Finding the pressure that gives ZrCl4 (P2/c) a chosen band gap

The target is a band gap of 3.79 eV for ZrCl4 (P2/c), with a tolerance of 0.03 eV. Runs with r2SCAN+D3(BJ) in VASP 6.6.1 are made at different values of the pressure until it is met. No settings other than 0, 1.5, 3 and 6 GPa can be run.

The initial run is made at 0 GPa and gives 3.97 eV. The first run used an extreme setting, and its value was too high. Only settings on one side therefore remain. The next run uses 1.5 GPa. It gives 3.77 eV. With this value the target is reached within the tolerance. The search is complete.